### Finding the strain along [010] under uniaxial stress that gives Zr3Hf2VN6 (C2) a chosen transverse strain

For Zr3Hf2VN6 (C2), we look for the strain along [010] under uniaxial stress that gives a transverse strain of 0.724 %, to within 0.090 %. Each run is a MACE-MPA-0 calculation in MACE. We can carry out runs at -3, -1.5, +1.5 and +3 % and at no other settings.

The first run, at −3 %, gives 0.906 %. So far the value is too high. Physics gives a clear hint here: a crystal that is stretched in one direction usually shrinks across it. Following that hint, we move to +1.5 % and obtain −0.422 %.

The target lies between the results at −3 % and +1.5 %, so we try −1.5 %, which lies between them. It gives 0.443 %. Linear interpolation between −3 % and −1.5 % suggests the target of 0.724 % would be reached at about −2.4 %, but that is not one of the available settings. Neither −3 % nor −1.5 % lands within the tolerance. The closer one is −3 %, which gives 0.906 %.